### How to screen crystals that contain molybdenum for a target Young's modulus

Here we look for a crystal with a Young's modulus of 325.61 GPa, within 6.00 GPa, among 9 crystals that contain molybdenum. One candidate at a time is calculated with PET-MAD-S 1.6 using UPET. Since the formation energy of each candidate was calculated earlier, we can list it right away:

| candidate | structure | formation energy (eV/atom) |
|---|---|---|
| TaMo3C4 | Pm-3m | -0.098 |
| ZrMoCN | P-3m1 | -0.575 |
| AlPtMo6 | Pm-3 | -0.241 |
| Ta4NbMoC6 | Cm | -0.598 |
| HfTaMo4 | Cmmm | -0.150 |
| WMoB4 | P-3m1 | -0.408 |
| HfMoC2 | P4/mmm | -0.494 |
| W2MoN3 | P-6m2 | -0.281 |
| VWMoSi6 | Fmm2 | -0.396 |

Earlier results for crystals that contain molybdenum show that those with a higher formation energy mostly have a lower Young's modulus. We can use this to guide the choice.

First on the list is HfTaMo4, which gives a Young's modulus of 242.26 GPa. Because the result is too low, we choose VWMoSi6, whose formation energy of -0.396 eV/atom is lower. Its result is 394.81 GPa. Next, we draw a straight line through the last two results. It meets the target near a formation energy of -0.284 eV/atom, so we take W2MoN3, the closest remaining candidate at -0.281 eV/atom, and get 319.84 GPa. Here we have found the crystal we wanted, after three runs.